Here 13 crystals of three elements are screened for a net spin moment per atom of 0.259 μB, within 0.060 μB. The net spin moment per atom of each candidate is computed separately with TPSS in VASP. The structures were not relaxed at the level used here. They were relaxed beforehand with PBEsol.

Earlier calculations provide the density of states near the Fermi level of the candidates. The following table summarises them.

| candidate | structure | DOS within 0.2 eV of the Fermi level (states/eV per atom) |
|---|---|---|
| MnBeN2 | P6_3/mmc | 0.337 |
| MgCo3C | Pm-3m | 0.484 |
| Fe6NiPt | P4/mmm | 0.903 |
| MnZnO2 | P3m1 | 0.098 |
| Ta2CrN3 | P-6 | 0.308 |
| MnHg2Sn2 | Fmmm | 0.347 |
| Co6NiRu | Pm | 1.191 |
| Mg2Cu3O5 | I-4m2 | 0.691 |
| CdCo3O4 | Pm-3m | 1.304 |
| Fe2Co2Ni | R3m | 0.896 |
| SmLuCl6 | P-6 | 0.855 |
| Co2NiCu2 | Immm | 0.843 |
| Fe3RuSn4 | R3 | 0.758 |

Earlier results for crystals of three elements point to a relation between density of states near the Fermi level and net spin moment per atom. A higher density of states near the Fermi level mostly comes with a larger net spin moment per atom. The search is guided by this relation.

The first candidate, CdCo3O4, gives 1.109 μB. Since the result lies above the target, a crystal with a lower density of states near the Fermi level is taken next: Co2NiCu2, at 0.843 states/eV per atom, which gives 0.698 μB. A straight line through the last two points indicates a density of states near the Fermi level of about 0.351 states/eV per atom, and MnHg2Sn2, whose density of states near the Fermi level of 0.347 states/eV per atom is the nearest among the rest, returns 0.192 μB. A straight line through the last two results puts the target at a density of states near the Fermi level of about 0.413 states/eV per atom. Of the crystals left, MgCo3C comes nearest (0.484 states/eV per atom) and gives 0.221 μB. With this result, the target of 0.259 μB is met within the tolerance. The crystal sought has thus been found.